## Finding the biaxial strain in the (0001) plane that gives CuScO2 (P6_3/mmc) its wanted effective electron mass

This search targets an effective electron mass of 1.07 mₑ, within 0.01 mₑ, for CuScO2 (P6_3/mmc). The variable is the biaxial strain in the (0001) plane, and PBE calculations in FLEUR supply each value. A prior relaxation with PBEsol supplies the crystal structures for these calculations. We restrict the runs to -3, -2, -1 and 0 %, and no intermediate settings are computed.

Starting at 0 %, we find 1.00 mₑ. Because the opening run already sits at the end of the range and falls short of the target, the search can only continue in one direction. The next run uses -1 % and yields 1.03 mₑ. Drawing a straight line through the two latest results puts the target near -2.3 %. At -2 %, the closest setting on offer, the result is 1.07 mₑ. The value now falls within the tolerance, which ends the search after three runs.